This search concerns Mo2SeS3 (Pmn2_1): which biaxial strain in the (010) plane brings its strain normal to the plane to 1.068 %, within 0.100 %? Each run is a calculation with PBE+D3(BJ) in VASP. Calculations are possible at -3, -1.5, +1.5 and +3 % and at no other settings.

A first run is made at +1.5 %. It gives -0.524 %. The value obtained is too low. Physically, a crystal that is stretched in a plane usually gets thinner across it. The search accordingly proceeds to -1.5 %, with a result of 0.560 %. A straight line through the last two runs reaches the target at about -2.9 %. The nearest setting available is -3 %, which gives 1.127 %. This agrees with the target of 1.068 % within the tolerance. The search stops.